The candidates are 10 crystals of space group P-3m1. The goal is a transverse speed of sound of 0.92 km/s, within 0.08 km/s. Each candidate is calculated separately with PET-MAD-S 1.6 in UPET 0.3.1. Earlier calculations give the mean nearest-neighbour distance for every candidate. They are listed below.

| candidate | mean nearest-neighbour distance (Å) |
|---|---|
| Ca2MgF6 | 2.204 |
| ZrHfVN3 | 2.185 |
| BaCd2P2 | 2.786 |
| TaAl5 | 2.806 |
| HfTiVN3 | 2.129 |
| Hf3TiAl2C2 | 2.395 |
| SrHfB2C2 | 2.023 |
| ScInN2 | 2.271 |
| Nb4Ru2CN | 2.323 |
| Ag2AuSb | 2.903 |

For crystals of space group P-3m1, earlier results show a trend. Where the mean nearest-neighbour distance is larger, the transverse speed of sound is mostly lower. The choice of candidates follows this trend.

Candidate one is HfTiVN3. It yields 3.99 km/s.

The value exceeds the target. A crystal with a larger mean nearest-neighbour distance is chosen next: TaAl5, at 2.806 Å. It gives 2.29 km/s.

Since the value is too high, the next crystal needs a larger mean nearest-neighbour distance. Ag2AuSb has a mean nearest-neighbour distance of 2.903 Å. Its calculated value is 0.91 km/s.

Its result matches the target of 0.92 km/s within the tolerance. This crystal is the one sought.